**The elastic constant C11 of crystals that contain carbon and the choice of one crystal to match a target**

We searched among 9 crystals that contain carbon for one with an elastic constant C11 of 607 GPa, within 10 GPa, calculating the elastic constant C11 of one candidate at a time with optB86b-vdW in VASP 6.6.1.

The table below lists the volume per atom of each candidate, taken from earlier calculations.

```
candidate,structure,volume per atom (Å³)
TaVC2,P4/mmm,10.201
TaMoC2,P4/mmm,10.745
Ru3GaC,Pm-3m,12.841
TaC,zinc blende,13.985
VC,rock salt,8.884
SiC,zinc blende,10.459
ZrTaC2,P4/mmm,11.932
ZrRu3C,Pm-3m,13.521
TaC,rock salt,11.141
```

Among crystals that contain carbon, earlier results showed that the elastic constant C11 was mostly lower where the volume per atom was larger. The search followed this trend.

Starting with TaC (zinc blende), we found an elastic constant C11 of 329 GPa. Since the value was below the target, the search moved to a smaller volume per atom with SiC, at 10.459 Å³, which gave 384 GPa. The last value fell short of the target, so VC, with its smaller volume per atom of 8.884 Å³, was calculated next, giving 677 GPa. Being too high, the result led to the choice of TaVC2, a crystal with a larger volume per atom of 10.201 Å³, which yielded 600 GPa. This crystal fell within the tolerance, so the search was complete after four runs.